The question is at which share of Pd replaced by Ag the lattice parameter a of Pd (fcc) reaches 3.8777 Å, within 0.0010 Å. I answered it with PBEsol calculations in GPAW. The settings available are 0, 3.7, 6.25 and 12.5 %. No other values can be run.

The first run, at 3.7 %, gives 3.8822 Å. Too high, but a single run doesn't show the trend. A second run at 0 % gives 3.8782 Å. That is within the tolerance, so the search stops here.